Calculations with PBEsol in CP2K were used to determine at which share of In replaced by Al the lattice parameter a of In4SbAsP2 (Pmm2) comes to 4.281 Å, within 0.010 Å. Runs are available at 0, 25, 50, 75 and 100 % and at no other settings, which means the setting in question can only be one of these.

Starting at 100 %, the calculation gives 4.054 Å. With the first run placed at an extreme setting and its result too low, the remaining choices all lay on one side of it. The search therefore continued with 75 %, and the result there was 4.116 Å. A linear estimate from the last two results places the target near 8 %. The closest setting available is 0 %, where the value is 4.331 Å. Drawing a straight line through the two most recent points puts the target at roughly 17 %, and the run at 25 %, the nearest available setting, yields 4.281 Å. This lies within the tolerance, so the search ends here after four runs.